Which thickness of a film with (110) faces gives TlBr (rock salt) the minimum direct gap I want

I wanted the thickness of a film with (110) faces at which TlBr (rock salt) has a minimum direct gap of 2.409 eV, to within 0.060 eV. To find it, I ran PW91 in Quantum ESPRESSO. Before these calculations, the structures had been relaxed with PBEsol. Runs are possible at 4.6, 9.3, 13.9 and 18.6 Å and at no other settings.

Starting at 9.3 Å, I get 2.760 eV. That is too high, and one run does not show which way to go, so I tried 4.6 Å. It gives 3.463 eV. I reversed direction and ran 18.6 Å, which gives 2.272 eV. The target lies between the results at 9.3 Å and 18.6 Å, so I tried 13.9 Å, in between. It gives 2.443 eV. This lies within the tolerance, which ends the search after four runs.